I have 9 films with (11-20) faces that contain sulfur to choose from, and I want one with an ionisation energy of 5.6 eV within 0.1 eV. I compute the ionisation energy for one candidate at a time, with PBEsol in GPAW 26.7.0.

I start from earlier calculations, which give the mean nearest-neighbour distance for every candidate:

\begin{tabular}{lrrr}
\hline
candidate & crystal structure & film & mean nearest-neighbour distance (Å) \\
\hline
LiAlS2(11-20) & P3m1 & 11.3 Å & 2.234 \\
InTlS2(11-20) & R-3m & 5.8 Å & 2.608 \\
SnPbTeS(11-20) & R3m & 6.5 Å & 2.718 \\
SnPbSeS(11-20) & R3m & 8.4 Å & 2.692 \\
GeS(11-20) & R3m & 11.3 Å & 2.445 \\
MgCdSeS(11-20) & P3m1 & 6.3 Å & 2.453 \\
Sn2TeS(11-20) & R-3m & 4.3 Å & 2.696 \\
Zn3SeS2(11-20) & P3m1 & 5.8 Å & 2.290 \\
Pb2TeS(11-20) & P3m1 & 8.6 Å & 2.833 \\
\hline
\end{tabular}

I used a trend from earlier results for films with (11-20) faces that contain sulfur. Those with a larger mean nearest-neighbour distance mostly have a lower ionisation energy. I started with Sn2TeS(11-20). Its ionisation energy comes out as 4.8 eV. The value is too low. So the next pick is MgCdSeS(11-20), whose mean nearest-neighbour distance is smaller, at 2.453 Å. It gives 6.2 eV. Drawing a straight line through the two latest results suggests a mean nearest-neighbour distance of roughly 2.557 Å. The closest remaining crystal is InTlS2(11-20), at 2.608 Å, which yields 4.8 eV. The search ends here without a match. Going by my results and the rule that guided the search, the wanted crystal should have a mean nearest-neighbour distance from 2.453 Å to 2.608 Å. None of the untried candidates lies in that interval. The nearest I came was 6.2 eV, for MgCdSeS(11-20).